Aim of these runs: find the shear strain between [110] and [001] at which the band gap of SiC (zinc blende) comes to 1.160 eV within 0.006 eV. Method: PBEsol, program: the unnamed code. I can only run the calculations at 0, +0.75, +1.5 and +2.25 %.

I start at 0 %, which gives 1.243 eV. The first run already sat at an end of the available settings and gave a value that is too high. Only one direction is left to try. I took +0.75 %, which gives 1.204 eV. A straight line through the last two runs reaches the target at about +1.60 %. The nearest available setting is +1.5 %, which gives 1.162 eV. Close enough to 1.160 eV. I stop the search after three runs.